The volume per atom of Si3N4 (I-43d) is to be brought to 9.28 Å³, within 0.01 Å³. The required biaxial strain in the (111) plane is found by runs with SCAN, done in VASP. Available settings: -1.5, -1, -0.5 and 0 %. No other settings can be run.

The search is started at 0 %. The result is 9.51 Å³. −1 % is chosen next. The reason is that the current value is too high and stretching a crystal usually gives it more volume. The run at −1 % gives 9.36 Å³.

The last two runs are joined by a straight line. It meets the target at about −1.53 %. At −1.5 %, the nearest setting, 9.28 Å³ is found. The target of 9.28 Å³ is therefore reached within the tolerance. The search stops here.

The runs are collected in the table below. They are given in the order in which they were carried out.

```
strain (%)	volume per atom (Å³)
0	9.51
-1	9.36
-1.5	9.28
```